### A search among crystals of space group C2/m for a crystal with a given minimum direct gap

Among 10 crystals of space group C2/m, we seek one whose minimum direct gap equals 3.88 eV within 0.10 eV, evaluating the candidates one after another with PBEsol in GPAW.

Earlier calculations provide the volume per atom for every candidate, as summarised below.

\begin{tabular}{lr}
\hline
candidate & volume per atom (Å³) \\
\hline
Sr3PbF8 & 16.228 \\
Rb2GeS3 & 30.032 \\
AlGaSe3 & 22.144 \\
LaAgW2O8 & 13.598 \\
Cs4NiPdAs4 & 31.922 \\
Sr2TaAlO6 & 11.804 \\
Sr2MgB2S6 & 20.530 \\
Cs4NiPdBi4 & 38.653 \\
Sr2HfSnN4 & 14.249 \\
Li5TaO5 & 9.856 \\
\hline
\end{tabular}

Since earlier results for crystals of space group C2/m show a larger volume per atom mostly accompanying a smaller minimum direct gap, the search among them relied on this tendency.

The first calculation, for Cs4NiPdAs4, yields 0.64 eV.

The value falls short of the target, so the next candidate has a smaller volume per atom. This is LaAgW2O8, with 13.598 Å³, and it gives 2.88 eV.

With the result too low, the search moves to Li5TaO5, whose volume per atom of 9.856 Å³ is smaller, and obtains 3.82 eV.

Its value matches the target of 3.88 eV within the tolerance, so this crystal is the one the search was looking for.